The aim here is to find the biaxial strain in the (001) plane at which the mean nearest-neighbour distance of SiGeO4 (Cmmm) equals 1.7942 Å to within 0.0010 Å. The calculations use PBEsol as implemented in the unnamed code. Calculations are available only at -1.5, 0, +1.5 and +3 %.

The search starts at 0 %, where the result is 1.8084 Å. So far the value is too high. It is known that stretching a crystal usually moves its atoms apart. The next run accordingly used -1.5 % and obtained 1.7940 Å. This lies within the tolerance, and the search ends after two runs. By interpolation between the runs, the setting for exactly 1.7942 Å is about -1.48 %.